### Finding a match for a given density of states near the Fermi level in crystals that contain tungsten

There are 13 crystals that contain tungsten. We need one with a density of states near the Fermi level of 0.530 states/eV per atom within 0.020 states/eV per atom. Each candidate is run separately with LDA in SIESTA.

The search starts from the known mean atomic mass of each crystal, listed here.

```
candidate	structure	mean atomic mass (u)
TaWSe4	P2/m	113.4
Nb2WMo2	C2/m	112.3
WMoO5	Amm2	51.4
TiWSi2Ge2	P4mm	72.2
WSnTe4	P-6m2	135.5
TaWTe4	P-6m2	145.9
AlCuW	Imma	91.5
IrRu5WMo	Amm2	122.2
HfTa2W2C5	C2/m	96.8
WSiC2	P3m1	59.0
W2Ge3C5	I-4m2	64.6
WAsI	P-6m2	128.6
WMoSb2I2	P-6m2	129.5
```

Earlier results on crystals that contain tungsten are used here. In that group, the density of states near the Fermi level is mostly higher where the mean atomic mass is higher.

We start with WSnTe4. Result: 0.387 states/eV per atom. Too low, so we look for a higher mean atomic mass. TaWTe4 has 145.9 u. It gives 0.540 states/eV per atom. TaWTe4 meets the target with 0.540 states/eV per atom. The search took two runs.